Finding the pressure that gives WO3 (ReO3 type) its desired minimum direct gap

At which pressure does the minimum direct gap of WO3 (ReO3 type) reach 3.105 eV, within 0.009 eV? Calculations with GLLB-SC in GPAW are used to answer this question. Relaxation of the crystal structures preceded these calculations and was carried out with HSE06. Calculations are available only at the following settings: 0, 5, 10 and 20 GPa.

At 5 GPa, the starting point, the calculation returns 3.155 eV. This is too high, and a single run does not show which way to go, so a second run is made at 20 GPa. It gives 3.287 eV. On a linear estimate from the last two runs, the target lies near -0.7 GPa. The nearest setting on offer is 0 GPa, with a result of 3.101 eV. The result falls within the tolerance, which concludes the search.